Calculations with PBEsol in VASP determine at which pressure the elastic constant C11 of InSb (zinc blende) reaches 68.5 GPa, to within 2.0 GPa. The accessible settings are limited to 0, 2, 4, 6 and 8 GPa.

The first run, at 0 GPa, gives 61.0 GPa.

Starting from an end of the range gave a value that was too low. All remaining settings lie on one side, and 2 GPa is next. The result is 69.9 GPa.

This matches the target within the tolerance. The search ends here, after two runs.

Between the runs, interpolation gives about 1.69 GPa for a value of exactly 68.5 GPa.